Among 10 crystals of space group Fmm2, the aim was to find one with a maximum instantaneous d-shell moment of 2.3 μB, within 0.1 μB. Each candidate was calculated separately with PBEsol+DMFT in w2dynamics 1.1.5 on the bands of Quantum ESPRESSO 7.5. Before these calculations, all structures had been relaxed with r2SCAN. DMFT describes the paramagnet at 600 K. The table below lists the maximum lasting d-shell moment of each candidate, taken from earlier calculations.

```
candidate   max. lasting moment of a d shell (μB)
Ti3MoSi2                                      0.1
Ta3NbSi2                                      0.1
V3MoSi2                                       0.3
ZrTa2NbSi2                                    0.1
Ru                                            0.1
Fe3Ni4Ir2                                     2.2
Fe2SnPb3                                      2.3
Ta3MoSi2                                      0.1
TiTa3Si2                                      0.1
Fe2Sn3Pb                                      1.7
```

Among crystals of space group Fmm2, a larger maximum lasting d-shell moment had mostly come with a larger maximum instantaneous d-shell moment in earlier results, so this trend was followed when picking candidates. The first calculation was for TiTa3Si2, and the result was 1.6 μB. The value was too low. The next candidate therefore had a larger maximum lasting d-shell moment: Fe2Sn3Pb, with 1.7 μB, which gave 2.3 μB. This identified the crystal that had been sought, so no more candidates were checked.